A target shear modulus among crystals of space group P6_3/mmc that contain tin

The target is a shear modulus of 35.7 GPa, with a tolerance of 2.0 GPa, among 9 crystals of space group P6_3/mmc that contain tin. Each candidate is calculated in turn with PBEsol in the unnamed code.

For each candidate, the volume per atom is already known from earlier calculations:

\begin{tabular}{lr}
\hline
candidate & volume per atom (Å³) \\
\hline
Mg2PtSn & 19.333 \\
Zr2SnC & 17.586 \\
Nb2SnC & 15.549 \\
ZrNi2Sn & 15.559 \\
V2SnC & 13.152 \\
Cu3Sn & 13.833 \\
MnNiSn & 14.361 \\
Sn & 34.893 \\
Pt2Sn3 & 21.353 \\
\hline
\end{tabular}

The choice of candidates follows a pattern seen in earlier results for crystals of space group P6_3/mmc that contain tin: a larger volume per atom mostly comes with a lower shear modulus.

A first calculation for Zr2SnC yields a shear modulus of 89.9 GPa. With the result too high, Sn follows, having a larger volume per atom of 34.893 Å³. It gives 22.7 GPa. With the result too low, Pt2Sn3 follows, having a smaller volume per atom of 21.353 Å³. It gives 32.8 GPa. A linear estimate from the last two results gives a volume per atom of about 17.465 Å³. With 19.333 Å³, Mg2PtSn is the closest of the remaining crystals, and it yields 37.0 GPa. With this result, the search has found its crystal.